**A crystal with a given density among crystals of two elements**

Which of 10 crystals of two elements has a density of 9.69 g/cm³, within 0.50 g/cm³? The density is calculated with r2SCAN in the unnamed code, one candidate at a time. For all candidates, the mean atomic mass is known in advance:

| candidate | structure | mean atomic mass (u) |
|---|---|---|
| Ir5Ru | C2/m | 177 |
| SnO2 | P6_222 | 50 |
| Ge3Sb4 | Fd-3m | 101 |
| LuMg3 | Cu3Au type | 62 |
| W3Mo2 | I4/mmm | 149 |
| TiW3 | P4/mmm | 150 |
| TaO2 | P4_2/mnm | 71 |
| TaNb6 | I4/mmm | 105 |
| ScIr2 | cubic Laves | 143 |
| Li3Al2 | R-3m | 15 |

Among crystals of two elements, a higher mean atomic mass mostly goes with a higher density, as earlier results show. The search uses this to pick candidates.

The first candidate is W3Mo2, with a density of 15.63 g/cm³. The result is too high. With a lower mean atomic mass of 101 u, Ge3Sb4 is next and gives 5.86 g/cm³. A straight line through the last two results puts the target at a mean atomic mass of about 120 u. Of the remaining candidates, TaNb6 comes nearest, at 105 u, and gives 9.72 g/cm³. That meets the tolerance. The search ends here after three runs.